**MgCdSeS (P3m1): finding the thickness of a film with (11-20) faces that gives the wanted minimum direct gap**

Using PBEsol in VASP, I searched for the thickness of a film with (11-20) faces at which MgCdSeS (P3m1) has a minimum direct gap of 2.324 eV, to within 0.040 eV. The available runs cover 4.2, 8.3, 12.5 and 16.7 Å and nothing in between.

Starting at 12.5 Å, I obtain 2.109 eV. The result lies below the target. I do not yet know which way to go, so I try 16.7 Å, which gives 1.984 eV.

That moved away from the target. I switch to 8.3 Å, on the other side, and get 2.312 eV. This result meets the target within the tolerance, and three runs were enough.

All runs described above are listed below in the order I made them.

```
thickness (Å)  minimum direct gap (eV)
12.5                             2.109
16.7                             1.984
8.3                              2.312
```